**Picking one of the crystals of three elements by its band gap**

Goal: find which of 11 crystals of three elements has a band gap of 3.8 eV, within 0.1 eV. We calculate the band gap one candidate at a time with HSE06+D3(BJ) in the unnamed code.

For each candidate, the mean nearest-neighbour distance is already known from earlier calculations. The table collects these values.

```json
[
  {"candidate": "Te3C4N5 (P-1)", "mean nearest-neighbour distance (Å)": 1.528},
  {"candidate": "C8NCl4 (P-1)", "mean nearest-neighbour distance (Å)": 1.449},
  {"candidate": "CSO (R3m)", "mean nearest-neighbour distance (Å)": 1.287},
  {"candidate": "HfTiO6 (Pm)", "mean nearest-neighbour distance (Å)": 1.755},
  {"candidate": "Ga4Se3S (Cm)", "mean nearest-neighbour distance (Å)": 2.397},
  {"candidate": "Ga4SeS3 (Cm)", "mean nearest-neighbour distance (Å)": 2.333},
  {"candidate": "TeCO (R3m)", "mean nearest-neighbour distance (Å)": 1.407},
  {"candidate": "ZrTiS6 (Pm)", "mean nearest-neighbour distance (Å)": 2.275},
  {"candidate": "CdH6C2 (P2_1/c)", "mean nearest-neighbour distance (Å)": 1.206},
  {"candidate": "Ga2SeS (Cm)", "mean nearest-neighbour distance (Å)": 2.351},
  {"candidate": "CdHg3O4 (Pm)", "mean nearest-neighbour distance (Å)": 2.031}
]
```

For crystals of three elements, earlier results link a larger mean nearest-neighbour distance to a smaller band gap in most cases. That guides which candidate comes next.

First candidate: Ga4SeS3. Its band gap comes out at 2.0 eV.

That is too low, so we move to a crystal with a smaller mean nearest-neighbour distance: HfTiO6, at 1.755 Å. It gives 3.9 eV.

This crystal is the one the search looks for, so it stops here.